Here we search 10 films that contain scandium for one with a band gap of 0.8 eV, with a tolerance of 0.1 eV. Each step is a PBEsol calculation in VASP 6.6.1 for a single candidate. Here is the mean nearest-neighbour distance for each candidate, as found in earlier calculations.

```
candidate        crystal structure                     film  mean nearest-neighbour distance (Å)
Sc3AlIn2N6(100)               C2/m                    9.5 Å                                 2.13
Sc2GaN3(001)                I4/mmm                   19.7 Å                                 2.13
ScAlCdAg(110)                F-43m                    9.4 Å                                 2.83
ScInN2(010)                   C2/m                    6.5 Å                                 2.12
LuScPCl(11-20)                 R3m                    5.7 Å                                 2.58
ScTaAl2(100)                Pmn2_1                    5.7 Å                                 2.71
Y2ScAlN4(11-20)                R3m                    4.9 Å                                 2.10
ScGaN2(11-20)                 R-3m                    7.8 Å                                 2.06
LuSc2S3(110)                     –  11 Å, Lu at the surface                                 2.56
ScZnInO4(11-20)                R3m                    5.1 Å                                 1.96
```

For films that contain scandium, earlier results suggest that a larger mean nearest-neighbour distance usually goes with a smaller band gap. This helps us decide which candidate to try.

We start with ScAlCdAg(110). The calculation gives 0.0 eV. To bring the value up toward the target, we try LuSc2S3(110), with a smaller mean nearest-neighbour distance of 2.56 Å. The result is 0.0 eV. Since the value falls short, we look for a smaller mean nearest-neighbour distance. Y2ScAlN4(11-20) has 2.10 Å, and its result is 0.3 eV. Too low. The next candidate should have a smaller mean nearest-neighbour distance, so we take ScZnInO4(11-20), at 1.96 Å, and get 1.7 eV. If the mean nearest-neighbour distance and the result were linked by a straight line, the target would sit at about 2.05 Å. We choose ScGaN2(11-20), whose mean nearest-neighbour distance of 2.06 Å is closest, and get 0.8 eV. This lies within the tolerance, so the search ends with this crystal.